The task: find the pressure at which Ti (hcp) has a c-axis product of resistivity and mean free path of 9.455 ×10⁻¹⁶ Ω m², give or take 0.070 ×10⁻¹⁶ Ω m². Calculations with PBEsol, run in Quantum ESPRESSO, will answer it. Before you choose, check which settings are available. The calculations exist only for 0, 4, 8, 12 and 16 GPa.

At 0 GPa, the first run comes out at 9.793 ×10⁻¹⁶ Ω m².

With the first run at the end of the range and its value too high, the settings on one side are all that is left. The run with 8 GPa gives 9.145 ×10⁻¹⁶ Ω m².

A straight line through the last two runs reaches the target at about 4.2 GPa. The nearest available setting is 4 GPa, which gives 9.428 ×10⁻¹⁶ Ω m².

That is within the tolerance of the target, so the search is finished.